Among 11 films with (110) faces, a crystal is sought with a band gap of 2.927 eV, within a tolerance of 0.200 eV. The band gap of each candidate is calculated in turn with r2SCAN, using GPAW 26.7.0.

For each candidate, the mean nearest-neighbour distance has been determined in earlier calculations. These values are collected below.

| candidate | crystal structure | film | mean nearest-neighbour distance (Å) |
|---|---|---|---|
| TiRhAs(110) | half-Heusler | 6.2 Å | 2.474 |
| NaBr(110) | rock salt | 6.3 Å | 2.924 |
| VWSi2Ge2(110) | P4/mmm | 9.1 Å | 2.540 |
| RbBr(110) | rock salt | 14.9 Å | 3.402 |
| CsCl(110) | CsCl type | 11.2 Å | 3.542 |
| NaI(110) | rock salt | 6.8 Å | 3.172 |
| YN(110) | rock salt | 10.3 Å | 2.276 |
| GeSnSe2(110) | Cmc2_1 | 12.5 Å | 2.609 |
| ZnRu2Ge(110) | P4/mmm | 8.4 Å | 2.544 |
| BSi2As(110) | I-42d | 5.4 Å | 2.040 |
| AlP(110) | zinc blende | 7.8 Å | 2.331 |

In earlier results for films with (110) faces, the mean nearest-neighbour distance and the band gap mostly rise together, those with a larger mean nearest-neighbour distance having a larger band gap. This serves as a guide to the choice.

NaBr(110) is calculated first and gives 4.194 eV. Being too high, this value points to a crystal with a smaller mean nearest-neighbour distance. ZnRu2Ge(110), with 2.544 Å, is calculated next and gives 0.000 eV. On a linear estimate, the target should be met at a mean nearest-neighbour distance near 2.809 Å. GeSnSe2(110), with a mean nearest-neighbour distance of 2.609 Å, is the nearest of the remaining crystals and gives 1.282 eV. The search concluded without a result after three runs. Taken together with the guiding criterion, the computed values indicate a mean nearest-neighbour distance between 2.609 Å and 2.924 Å for the sought crystal, but no untried candidate lies within that range. Of the crystals studied, NaBr(110) came nearest, with 4.194 eV.